Search among crystals that contain tantalum for a crystal with a given band gap

Among 8 crystals that contain tantalum, we look for one with a band gap of 2.5 eV within 0.1 eV, calculating candidates one at a time with LDA in GPAW. Before the calculations, each structure was relaxed with r2SCAN. Known values of mean atomic mass for the candidates are given below.

| candidate | structure | mean atomic mass (u) |
|---|---|---|
| TaNbO5 | Cm | 51 |
| TaMoAs4 | P2/m | 96 |
| Ta4Fe4BiSb3 | P-43m | 127 |
| TaIrO4 | Pmmm | 73 |
| Ta3NbO10 | P1 | 57 |
| Li2TaNbO6 | Pmm2 | 38 |
| TaPbS2 | P6_3/mmc | 113 |
| LuTaO4 | C2/m | 70 |

For crystals that contain tantalum, earlier results indicate that the band gap is mostly smaller where the mean atomic mass is higher. This guides the choice.

For the first candidate, TaMoAs4, the band gap is 0.0 eV. A lower mean atomic mass should raise the result, so Li2TaNbO6 (38 u) is calculated next, giving 2.5 eV. It is thus the crystal sought, identified after two runs.